Target: a volume per atom of 26.69 Å³ for SrS (rock salt), within 0.20 Å³. Setting varied: share of S replaced by Se. Method: PBEsol in Quantum ESPRESSO 7.5. For this question, the choice is limited to 0, 25, 50, 75 and 100 %, since those are the only settings at which runs are possible.

Starting at 25 %, we obtain 27.39 Å³. Too high. One run is not enough to know which way to go, so the next run is at 50 %. It gives 28.18 Å³.

A linear estimate from the last two runs puts the target near 3 %. We run at 0 %, the closest available setting, and get 26.58 Å³. That result is close enough to the target, and the search ends.